Finding the biaxial strain in the (001) plane that gives In3Cu2Au2Sn (Pmm2) a chosen volume per atom

Which biaxial strain in the (001) plane gives In3Cu2Au2Sn (Pmm2) a volume per atom of 19.740 Å³, within 0.020 Å³? We answer this with r2SCAN calculations in the unnamed plane-wave code. We treat the settings as a discrete list: -0.5, 0, +0.5 and +1 %. A run at any value outside this list is not possible.

At 0 %, our first run yields 19.523 Å³. So far the result is too low. We know that stretching a crystal usually gives it more volume. This points us to +1 %, and the run there gives 19.733 Å³. This result meets the target within the tolerance, and the search ends.